This entry finds the strain along [0001] under uniaxial stress at which the density of La2SO2 (P-3m1) reaches 5.67 g/cm³, within 0.01 g/cm³. Calculations with MACE-MPA-0 in MACE 0.3.16 supply each value. Runs are possible at -2.4, -1.2, 0, +1.2 and +2.4 % only.

A first run at -2.4 % returns 5.75 g/cm³. The value so far is too high. Since stretching a crystal usually lowers its density, the search moves to -1.2 %, which gives 5.73 g/cm³.

A straight line through the two latest results meets the target near +2.4 %. The closest available setting is +2.4 %, which gives 5.65 g/cm³. A linear estimate from the last two runs puts the target near +1.5 %. The run at +1.2 %, the closest setting available, gives 5.68 g/cm³. With this result inside the tolerance, the search concludes after four runs.